The question here is at which biaxial strain in the (0001) plane the band gap of S (P3_121) reaches 3.264 eV, within 0.010 eV, and calculations with G0W0@PBEsol in VASP 6.6.1 are used to answer it. All structures had first been relaxed with PBE+D3(BJ), and the present calculations were carried out on these relaxed structures. At our disposal are runs at the settings 0, +0.75, +1.5 and +2.25 % and at no others, and it is within this set that the answer has to be found.

We begin at 0 %, where the calculation gives 3.019 eV. The search began at an end of the available settings, where the result proved too low. With every remaining option on the opposite side, the natural next step was +1.5 %, and it produced 3.185 eV. Taking the last two results as lying on a straight line gives an estimate of about +2.21 % for the target. The closest setting available is +2.25 %, where the calculation gives 3.267 eV. This meets the target 3.264 eV within the tolerance, which concludes the search after three runs.